At which pressure does the band gap of ZnSO4 (F-43m) come to 4.22 eV, within 0.04 eV? We find out with PBE in GPAW 26.7.0. We can run the calculation only at 0, 1.5, 3, 4.5 and 6 GPa.

The search starts at 3 GPa, with a result of 4.61 eV. This is above the target. We do not yet know the direction, so a second run at 1.5 GPa follows. It yields 4.42 eV. The last two runs give a linear estimate of about −0.1 GPa. We choose 0 GPa, the closest setting, and find 4.21 eV. This meets the target of 4.22 eV. The search ends.